**TiSiC2 (Cm): locating the pressure that yields a chosen volume per atom**

This entry records a search for the pressure at which TiSiC2 (Cm) has a volume per atom of 11.639 Å³, to within 0.020 Å³. All runs use PBE in the unnamed code. It should be recorded that runs were possible at 0, 1.5, 3 and 6 GPa and at no other settings.

The series began at 1.5 GPa, with a result of 11.735 Å³.

Since the value so far is too high and pressure lowers the volume per atom, the search continued with 6 GPa. This run gave 11.467 Å³.

According to a linear estimate based on the last two runs, the target lies at about 3.1 GPa. The nearest possible setting is 3 GPa, and it gave 11.642 Å³.

The result agrees with the target of 11.639 Å³ within the tolerance, so no further runs are needed. The search took three runs.